Search over pressure for a target volume per atom of ZnSe (zinc blende)

Goal: a volume per atom of 22.41 Å³ (tolerance 0.03 Å³) for ZnSe (zinc blende), by adjusting the pressure. Method: AM05 in Quantum ESPRESSO 7.5. In this setup, runs are possible only at 0, 0.5, 1, 1.5 and 2 GPa.

I began with a run at 0.5 GPa, which gave 22.22 Å³. So far the result is too low. It is known that pressure lowers the volume per atom. On that basis I continued with 0 GPa, which gave 22.39 Å³. At 0 GPa I obtained 22.39 Å³, which meets the target. In total I needed two runs.